**Which of the crystals that contain gallium has the wanted elastic constant C13?**

Using r2SCAN+D4 in the unnamed plane-wave code, I calculate the elastic constant C13 of one candidate at a time until one of 9 crystals that contain gallium reaches 112 GPa, within 4 GPa.

Earlier calculations give the volume per atom of each candidate, listed in the table below.

```
candidate   structure  volume per atom (Å³)
Ga3InSe2S2       P3m1                  24.4
GaAlSb2           R3m                  28.8
Ga2SeS          P-6m2                  23.1
Ga2TeSe         P-6m2                  27.7
GaInCu2O4       P-6m2                  12.2
AlGaS3            R3c                  17.5
GaAlAs2           R3m                  22.6
LuGaO3            R-3                  11.4
Ga4TeSe2S        P3m1                  25.3
```

Earlier results on crystals that contain gallium link a larger volume per atom to a lower elastic constant C13 in most cases, and I rely on that when picking candidates. I begin the search with Ga2TeSe and obtain an elastic constant C13 of 8 GPa. To bring the value up, I go to a crystal with a smaller volume per atom: GaInCu2O4 (12.2 Å³). It gives 114 GPa. This crystal meets the requirement, so no further candidates need to be checked.